Candidates are drawn from 16 crystals with the rock-salt structure, and for each in turn the maximum zone-centre phonon frequency without LO shift is calculated with LDA in the unnamed code. The aim is a value of 340 cm⁻¹, within 20 cm⁻¹.

Values of the volume per atom from earlier calculations are given for each candidate in the table below.

| candidate | volume per atom (Å³) |
|---|---|
| VO | 8.517 |
| MnSe | 16.750 |
| InTe | 28.345 |
| YbO | 12.681 |
| PaC | 15.639 |
| PbSe | 27.546 |
| VSi | 13.746 |
| ZnO | 9.347 |
| MnS | 13.810 |
| HfC | 11.950 |
| MgSe | 19.588 |
| VB | 9.319 |
| ZrC | 12.500 |
| AlN | 8.068 |
| TaC | 10.751 |
| CaO | 13.041 |

Among crystals with the rock-salt structure, a larger volume per atom has mostly gone with a lower maximum zone-centre phonon frequency without LO shift in earlier results, and the choice is guided by this.

The first calculation, for MnS, yields 277 cm⁻¹.

The result falls short of the target. The next candidate is therefore TaC, whose volume per atom is smaller at 10.751 Å³, and it yields 572 cm⁻¹.

From the last two results, a linear estimate suggests a volume per atom of about 13.157 Å³. The remaining candidate nearest to this is CaO (13.041 Å³), giving 291 cm⁻¹.

The straight line through the two most recent results meets the target at a volume per atom of about 12.642 Å³. Nearest of the rest is YbO, at 12.681 Å³, with a result of 327 cm⁻¹.

This crystal meets the target within the tolerance and is the one sought, found after four runs.